The question is which of these 12 crystals that contain germanium has a minimum direct gap of 4.76 eV, within 0.20 eV. The minimum direct gap is calculated with PBE0 in VASP, one candidate at a time. The crystal structures were relaxed with PBE beforehand, and these calculations use those geometries.

Every candidate has a known mean atomic mass, shown in the following table.

\begin{tabular}{lrr}
\hline
candidate & structure & mean atomic mass (u) \\
\hline
Si2GeO6 & C2 & 25 \\
Si5Ge3 & C2/c & 45 \\
Hf3Ge3N8 & P-6 & 62 \\
HfGe5N8 & I-4 & 47 \\
NaInGeS4 & P6\_3 & 48 \\
Ba3Sr3Ge2S2 & P-4m2 & 88 \\
Zn3GeTeSe2S & Pm & 73 \\
Ge2SiN4 & P2\_1/m & 33 \\
Li2Al2SiGe3O12 & P1 & 25 \\
SiGeO4 & P2\_1 & 27 \\
HfGeO4 & P2\_1 & 53 \\
Si2GeN4 & I-42d & 26 \\
\hline
\end{tabular}

For crystals that contain germanium, earlier results link a higher mean atomic mass to a smaller minimum direct gap in most cases. This is used to pick the next candidate.

The search begins with Li2Al2SiGe3O12, which gives 6.34 eV.

Too high. The next candidate is Si5Ge3, whose mean atomic mass is higher at 45 u, and it gives 1.95 eV.

The straight line through the two most recent results crosses the target at a mean atomic mass of about 32 u. Ge2SiN4, at 33 u, is the closest candidate left and gives 4.87 eV.

That is within the tolerance, so this crystal is the one being looked for.